This record follows a search through 13 crystals of space group P-3m1 for a maximum zone-centre phonon frequency without LO shift of 240.27 cm⁻¹, within 20.00 cm⁻¹. Each candidate is calculated in turn with PET-MAD-S 1.6, using UPET.

The table below lists the bulk modulus of each candidate, taken from earlier calculations.

```
candidate    bulk modulus (GPa)
Ta2NbC3                     240
Lu2InN3                     175
Ti3Al2Mo3C4                 162
Ge2PbS3                      61
NaLiV2O4                    167
InAuPd2Sn2                   80
YSc2N3                      172
Hf2TiSi3                    126
CdAuSn2                      56
LiCu3Sn2                     71
Lu2ScAl9                     76
CaAg2S2                      61
BaCa2Sb2                     31
```

The choice is guided by what earlier results show for crystals of space group P-3m1: where the bulk modulus is higher, the maximum zone-centre phonon frequency without LO shift is mostly higher as well.

1. First we calculate LiCu3Sn2, which gives 315.92 cm⁻¹.
2. Since the result exceeds the target, the next choice is CdAuSn2, whose bulk modulus of 56 GPa is lower. It yields 141.28 cm⁻¹.
3. Since the value falls short of the target, Ge2PbS3 was taken next because of its higher bulk modulus of 61 GPa. The result is 251.26 cm⁻¹.

That matches the target of 240.27 cm⁻¹, so this crystal is the one sought.